Question: which of 15 crystals of space group P3m1 reaches a mean nearest-neighbour distance of 1.9268 Å, within 0.0300 Å? Candidates are taken one by one and calculated with PBE in GPAW 26.7.0.

The table below gives the known mean atomic mass of each candidate.

```
candidate      mean atomic mass (u)
BaSrCaMgSn2O8                  46.8
AlIn2B5N8                      26.4
FeW3B8                         57.8
AgAu3Pd                       161.0
Al4Sb2AsP                      57.2
SiPbC2                         64.8
Li18Si7Ge                      15.2
Mg4SiSn3N8                     37.1
Ge5Sn                          80.3
ReMo                          141.1
Si6Ge5C                        45.3
TiAl2CoNi2                     46.4
HfTaC                         123.8
In6SbAs5                       98.8
MgZnO2                         30.4
```

The choice is guided by a trend seen earlier for crystals of space group P3m1. Those with a higher mean atomic mass mostly show a larger mean nearest-neighbour distance. We start with AgAu3Pd. Its mean nearest-neighbour distance comes out as 2.7290 Å. That is above the target, so the next candidate has a lower mean atomic mass: FeW3B8, at 57.8 u. It gives 1.9189 Å. This crystal is the one that was looked for, so the search stops here.